To find the share of Hf replaced by Ti at which HfSe2 (Pca2_1) has a lattice parameter a of 6.6158 Å, within 0.0100 Å, a series of PBEsol calculations was run in VASP. Runs can be performed at 0, 25, 50, 75 and 100 %, and at no settings in between.

Starting from 75 %, the first result is 6.4091 Å. To learn which way the value moves, a second run is made at 100 %, since the result so far is too low. This run gives 6.3283 Å. A straight line through the last two runs reaches the target at about 11 %. The nearest available setting is 0 %, which gives 6.6126 Å. After three runs, the target is reached: 0 % gives 6.6126 Å, close enough to 6.6158 Å.